Among 11 crystals of space group R3m, I looked for one with a density of 5.492 g/cm³ (within 0.060 g/cm³), calculating candidates one by one with PBE+D3(BJ) in the unnamed plane-wave code. Below, the candidates are listed with their mean atomic mass, known in advance.

```json
[
  {"candidate": "MoPBr", "mean atomic mass (u)": 68.9},
  {"candidate": "Ga2In2Te3S", "mean atomic mass (u)": 98.0},
  {"candidate": "TiGePTe2", "mean atomic mass (u)": 81.3},
  {"candidate": "In4Se3S", "mean atomic mass (u)": 91.0},
  {"candidate": "NaYI2F2", "mean atomic mass (u)": 67.3},
  {"candidate": "ZnHgTeSe", "mean atomic mass (u)": 118.1},
  {"candidate": "InSb3Se6", "mean atomic mass (u)": 95.4},
  {"candidate": "GaInSe2", "mean atomic mass (u)": 85.6},
  {"candidate": "Hg2AsBr", "mean atomic mass (u)": 139.0},
  {"candidate": "ZrTeSe", "mean atomic mass (u)": 99.3},
  {"candidate": "GaInTeSe", "mean atomic mass (u)": 97.8}
]
```

As a guide, earlier results for crystals of space group R3m suggest that a higher mean atomic mass usually goes with a higher density, and candidates are chosen on that basis. For the first candidate, GaInSe2, the density comes out as 5.323 g/cm³. Since the result is below the target, I chose a crystal with a higher mean atomic mass, namely In4Se3S (91.0 u), which gave 5.297 g/cm³. The result for In4Se3S moved away from the target, against the rule of thumb, so the mean atomic mass is evidently not all that counts. Since the result is below the target, I chose a crystal with a higher mean atomic mass, namely GaInTeSe (97.8 u), which gave 5.528 g/cm³. That matches the target of 5.492 g/cm³, so this crystal is the one looked for.